Goal: find one of 9 crystals of space group R-3 with an elastic constant C13 of 53.38 GPa, within 2.00 GPa. Candidates are calculated one by one with PET-OMat-S+D3(BJ) in UPET 0.3.1. Earlier calculations give the formation energy of every candidate. The values are listed below.

```json
[
  {"candidate": "LaScB2S6", "formation energy (eV/atom)": -1.25},
  {"candidate": "HgSnS3", "formation energy (eV/atom)": -0.39},
  {"candidate": "YScB2S6", "formation energy (eV/atom)": -1.24},
  {"candidate": "Cu2GeCl6", "formation energy (eV/atom)": -0.85},
  {"candidate": "ScInB2S6", "formation energy (eV/atom)": -0.86},
  {"candidate": "HfSn2S6", "formation energy (eV/atom)": -0.87},
  {"candidate": "BiSbI6", "formation energy (eV/atom)": -0.73},
  {"candidate": "LuScB2S6", "formation energy (eV/atom)": -1.23},
  {"candidate": "ZnSnS3", "formation energy (eV/atom)": -0.58}
]
```

For crystals of space group R-3, earlier results link the two properties. Those with a higher formation energy mostly have a lower elastic constant C13. The next candidate is chosen on this basis. We start with Cu2GeCl6. It gives 2.09 GPa. This falls short. The next candidate, LaScB2S6, has a lower formation energy of -1.25 eV/atom. Its result is 52.31 GPa. This crystal is the match. The search took two runs.